The aim was to find the pressure that brings the density of states near the Fermi level of ReMoSe3S (P3m1) to 0.581 states/eV per atom, within 0.005 states/eV per atom. I calculated it with PBE+D3(BJ) in GPAW 26.7.0. I can only run the calculation at the following settings: 0, 1, 2 and 4 GPa.

A first calculation at 1 GPa gives 0.544 states/eV per atom. Too low, but from one run alone I could not tell which way to move. A second run at 0 GPa gives 0.578 states/eV per atom. That result lies close enough to the target of 0.581 states/eV per atom, and the search stops after two runs.